Our question is this: which biaxial strain in the (0001) plane brings the density of MgNi2Te3 (P6_322) to 6.90 g/cm³, to within 0.01 g/cm³? To find out, we run calculations with r2SCAN in the unnamed code. The available settings are -1.6, -0.8, 0, +0.8 and +1.6 %, and runs can only be done at these values.

The calculation at 0 % comes first and gives 6.94 g/cm³. The current result is too high. We can use what we know, namely that stretching a crystal usually lowers its density, to pick +1.6 % as the next setting. It gives 6.86 g/cm³. A straight line through the last two runs reaches the target at about +0.80 %. The nearest setting available is +0.8 %, and it gives 6.90 g/cm³. This result is within the tolerance, and we are done after three runs.